Which biaxial strain in the (001) plane gives KSrZrNbO6 (P4/nmm) a density of 4.798 g/cm³, to within 0.009 g/cm³? We find out by calculating with r2SCAN in VASP 6.6.1. The runs are limited to 0, +0.75, +1.5 and +2.25 %, and nothing in between.

Our first try is at 0 %, and it comes out at 4.966 g/cm³. Right now we are too high. Here the physics helps: stretching a crystal usually lowers its density. That points us to +1.5 %, which gives 4.851 g/cm³. A straight line through our last two results says about +2.19 %. We pick +2.25 %, the setting nearest to it, and get 4.794 g/cm³. We are within the tolerance now, so we can stop. In total it takes three runs.

This table collects the runs described above, in the order we did them.

| strain (%) | density (g/cm³) |
|---|---|
| 0 | 4.966 |
| 1.5 | 4.851 |
| 2.25 | 4.794 |